The question for this entry: at which biaxial strain in its plane does the mean nearest-neighbour distance of ZrS2 (single layer) reach 2.528 Å, within 0.001 Å? We answer it with LDA calculations in CP2K. Runs are possible only at -1.5, -0.75, 0, +0.75 and +1.5 %.

The first run, at -1.5 %, gives 2.517 Å.

The value so far is too low. Since stretching a crystal usually moves its atoms apart, the next setting to try is 0 %, which gives 2.528 Å.

That is close enough to 2.528 Å to count, so the search ends after two runs.